The mean nearest-neighbour distance of VReTe3S (P3m1) as a function of pressure

My aim in this section is to find the pressure at which VReTe3S (P3m1) attains a mean nearest-neighbour distance of 2.567 Å, to within 0.001 Å. The calculations were done with r2SCAN+D3(BJ), using GPAW. Calculations are available only at the following settings: 0, 1, 2, 3 and 4 GPa.

At 0 GPa, the starting point, the result is 2.577 Å. The value so far is too high. Since pressure usually brings the atoms closer together, I move to 1 GPa, which gives 2.572 Å. Drawing a straight line through the two most recent points, I expect the target at about 2.0 GPa. The nearest setting I can use is 2 GPa, giving 2.567 Å. This meets the target of 2.567 Å within the tolerance, which concludes the search.